Finding a target effective electron mass among crystals that contain lead

Calculations with mBJ in VASP, one candidate at a time, should find which of 13 crystals that contain lead has an effective electron mass of 0.41 mₑ within 0.04 mₑ. The crystal structures come from an earlier relaxation with PBE.

We know the band gap of each candidate from earlier calculations, and the table shows these values.

```
candidate            band gap (eV)
ZrAl2PbO6 (I-42m)             2.64
MgSn2Pb2Te2Se3 (Cm)           0.78
SrHfTiPbO6 (Pmmm)             3.03
Cu2PbO2 (I4_1/amd)            0.81
ZnPbTeSe (P3m1)               1.41
SiGePb2O8 (C2/m)              0.53
Ti2SnPb3O9 (Cm)               2.92
Sr2SnPbO6 (I4/m)              1.57
HgPbTeSe (R3m)                0.74
HfCd2PbO6 (I4/m)              2.23
Hf2SiPbO8 (I-4m2)             3.15
NaLaPb2O6 (I-42m)             0.52
Zn2PbO4 (spinel)              0.70
```

Earlier results for crystals that contain lead guide the search. In these crystals, the effective electron mass is mostly larger when the band gap is larger. A first calculation for SrHfTiPbO6 yields 1.10 mₑ. Since the value is too high, we choose ZnPbTeSe, with a smaller band gap of 1.41 eV. The calculation gives 0.41 mₑ. So the search ends here, with the crystal it looks for.